At what biaxial strain in the (010) plane does MgSiN2 (Pna2_1) reach a band gap of 3.830 eV, within 0.010 eV? Calculations with PBEsol in the unnamed code can answer that, as follows. Runs can be set up at -1, 0, +1 and +2 %, but not at any setting other than these.

Starting at 0 %, the calculation gives 4.037 eV. Too high so far. To see which way the value moves, a second run at +1 % is needed, and it gives 3.937 eV. Drawing a straight line through the last two points puts the target near +2.1 %. I used +2 %, the closest available setting, and got 3.827 eV. That is within tolerance of the target, so the search stops here.